The task was to find the thickness of a film with (110) faces at which the surface energy of CuAsN2 (I-42d) reached 1.04 J/m², within 0.01 J/m². This was answered with calculations using LDA in VASP. Calculations were possible only at 4.8, 6.4, 8 and 9.6 Å, so the search was restricted to these settings.

The first run, at 9.6 Å, gave 1.19 J/m². The first result, obtained at the end of the available range, was too high. Only one direction was left to search, and 8 Å was tried next. It gave 1.18 J/m². The last step went the right way but not far enough, so the next run was made further on, at 6.4 Å. It gave 1.12 J/m². The result improved but still missed the target, so the search moved further, to 4.8 Å, giving 1.04 J/m². This was close enough to the target, and we stopped the search at that point.